Which biaxial strain in the (001) plane gives Ba2BiSbO6 (Fm-3m) a volume per atom of 16.58 Å³, to within 0.04 Å³? PET-OMat-S+D3(BJ) runs in UPET 0.3.1 settle this. Only the settings -1.2, 0, +1.2 and +2.4 % are available for runs.

The first run, at 0 %, gives 16.02 Å³. +2.4 % is chosen next, because the value is too low and stretching a crystal usually gives it more volume. It gives 16.60 Å³. This lies within the tolerance of the target, so no further run is needed. Total: two runs. Exactly 16.58 Å³ would lie at about +2.32 %, by interpolation between runs.